The task is to pick out, from 9 crystals of space group C2 that contain sulfur, one with a mean nearest-neighbour distance of 2.167 Å within 0.030 Å. The candidates are calculated singly with PBE in GPAW.

Here is the mean atomic mass of each candidate, which we already know:

```
candidate   mean atomic mass (u)
NaFeP2S7                    33.2
Ge6Te3Se2S                  84.0
CsRb3Ga4S8                  57.8
Ge2Se3S                     69.0
ZrSnSe2S2                   72.0
Pb6Te3Se2S                 151.3
NaCrP2S7                    32.9
CdHg5S6                    109.0
Sn6Te3Se2S                 107.1
```

Previous calculations on crystals of space group C2 that contain sulfur show a pattern: where the mean atomic mass is higher, the mean nearest-neighbour distance is mostly larger as well. This steers our choice.

1. Starting with Pb6Te3Se2S, we get a mean nearest-neighbour distance of 3.025 Å.
2. The result is above the target, so the next pick has a lower mean atomic mass. That is NaFeP2S7, with 33.2 u, and it gives 2.167 Å.

This crystal meets the target of 2.167 Å, which completes the search.